Searching films with (100) faces that contain sulfur for a chosen electron affinity

Among 11 films with (100) faces that contain sulfur, we search for one whose electron affinity equals 3.592 eV to within 0.040 eV. Each candidate is calculated in turn with PBEsol in Quantum ESPRESSO 7.5.

Earlier calculations give the band gap of each candidate, as listed in the following table.

| candidate | crystal structure | film | band gap (eV) |
|---|---|---|---|
| Cd2HgSe2S(100) | Imm2 | 6.4 Å | 1.126 |
| MgHg4S5(100) | I-4m2 | 6.2 Å | 0.826 |
| CoSbS(100) | Pmn2_1 | 3.6 Å | 0.253 |
| CuAgAs2S2(100) | Pmn2_1 | 5.7 Å | 1.009 |
| ZnCd2SeS2(100) | Imm2 | 4.1 Å | 2.162 |
| MgHg2SeS2(100) | I-4m2 | 4.2 Å | 1.459 |
| PdSeS(100) | Pca2_1 | 5.8 Å | 0.723 |
| MgZn2S3(100) | I-4m2 | 7.7 Å | 2.660 |
| Zn5Se4S(100) | I-4m2 | 5.9 Å | 1.943 |
| Zn2SeS(100) | Pmn2_1 | 7.8 Å | 2.422 |
| Ti4SO7(100) | – | 12 Å, S at the surface | 1.497 |

The choice of candidates is guided by earlier results for films with (100) faces that contain sulfur, in which a larger band gap usually came with a smaller electron affinity.

A first calculation on ZnCd2SeS2(100) yields 3.716 eV. Being above the target, this result leads us to Zn2SeS(100), which has a larger band gap of 2.422 eV. The calculation returns 3.582 eV. This crystal is therefore the one being looked for, and the search stops.